I searched 14 arsenic-doped crystals for a maximum gap near the Fermi level of 2.4 eV, allowing 0.1 eV. The calculations were made with PBE in VASP 6.6.1, one candidate after another.

The following table gives the change in volume per atom of the candidates, taken from earlier calculations.

```
candidate  crystal structure                                                                 defect  change in volume (%)
ZnCdSeS           I2_12_12_1                                             As-doped, cell of 32 atoms                   0.7
ZnBeS2                  P3m1     As-doped, −3% biaxial strain in the (0001) plane, cell of 36 atoms                   0.7
MgCdS2                   R3m                                             As-doped, cell of 28 atoms                   1.1
CaS              zinc blende                                             As-doped, cell of 32 atoms                   1.3
GaPO4                    I-4                                             As-doped, cell of 30 atoms                   1.7
GaAlN2                    Cm                                             As-doped, cell of 36 atoms                   4.8
MgTe                  Cmc2_1  As-doped, +1.5% biaxial strain in the (10-10) plane, cell of 32 atoms                  -1.5
CdS                    I-4m2    As-doped, −0.5% biaxial strain in the (001) plane, cell of 32 atoms                   0.6
Cd2TeSe                P-4m2                                             As-doped, cell of 32 atoms                  -0.3
MgTe2                   Pa-3                                             As-doped, cell of 24 atoms                  -1.5
BaMgSe2                 R-3m                                             As-doped, cell of 28 atoms                   0.3
Li3PO4                Pmn2_1                                             As-doped, cell of 32 atoms                   2.3
Pb2SeS                  R-3m                                             As-doped, cell of 28 atoms                  -1.2
La2SeO2                P-3m1                                             As-doped, cell of 30 atoms                   0.4
```

The search was guided by a trend seen in earlier results for arsenic-doped crystals, namely that a larger change in volume per atom mostly comes with a larger maximum gap near the Fermi level. The first calculation, for As-doped Li3PO4, gave 4.9 eV. This value is too high. A smaller change in volume per atom was called for, so I chose As-doped Cd2TeSe, at -0.3 %, which gave 0.3 eV. The result being too low, the next candidate was As-doped GaPO4, which has a larger change in volume per atom (1.7 %). It gave 4.1 eV. Since this exceeds the target, I turned to a crystal with a smaller change in volume per atom, namely As-doped BaMgSe2 (0.3 %), and obtained 1.1 eV. That is too low, so I took a crystal with a larger change in volume per atom next: As-doped CaS, with a change in volume per atom of 1.3 %. It gave 2.4 eV. This result, 2.4 eV for As-doped CaS, is within the tolerance, so the search ended after five runs.